The aim is to find, among 12 crystals that contain oxygen, one with a density of 6.30 g/cm³, within 0.20 g/cm³. Candidates are calculated one after the other with MACE-MPA-0 in MACE. The following table gives the mean atomic mass of each candidate, known before the search.

| candidate | structure | mean atomic mass (u) |
|---|---|---|
| ZrHf2TiO8 | P-4m2 | 52.0 |
| NaBiO2 | P6_3/mmc | 66.0 |
| NaAgO2 | C2/m | 40.7 |
| NaLaTi2O6 | P4/mmm | 35.4 |
| AlAsO4 | I-4 | 27.7 |
| TiCoNiSnO6 | R3 | 38.0 |
| HfO2 | P4_2/nmc | 70.2 |
| BaCaYPO6 | F-43m | 39.3 |
| ZrHfTi2O8 | I-4 | 41.1 |
| ZnAlGa3CdO8 | R3m | 38.7 |
| Be4TeO7 | F-43m | 23.0 |
| TaSeO | Cmmm | 92.0 |

For crystals that contain oxygen, earlier results link a higher mean atomic mass to a higher density in most cases. Candidates are chosen with this in mind.

The first candidate is Be4TeO7. Its density comes out as 4.07 g/cm³. This is too low, so the next candidate has a higher mean atomic mass: ZrHfTi2O8, with 41.1 u. It gives 6.18 g/cm³. The search ends with this crystal.